For NbB (Cmcm), the strain along [010] under uniaxial stress that brings the density to 7.652 g/cm³ within 0.005 g/cm³ was sought through calculations with PBEsol in the unnamed plane-wave code. Calculations can be performed only at the following settings: -1, -0.5, 0, +0.5 and +1 %.

The search was begun at 0 %, where 7.674 g/cm³ was obtained. The result up to this point was too high. This, together with the fact that stretching a crystal usually lowers its density, led to +1 % being calculated next, and 7.627 g/cm³ was obtained. A straight line through the last two runs reaches the target at about +0.47 %. The nearest available setting, +0.5 %, gave 7.650 g/cm³. The value agrees with the target of 7.652 g/cm³ within the tolerance, and the search was therefore stopped after three runs.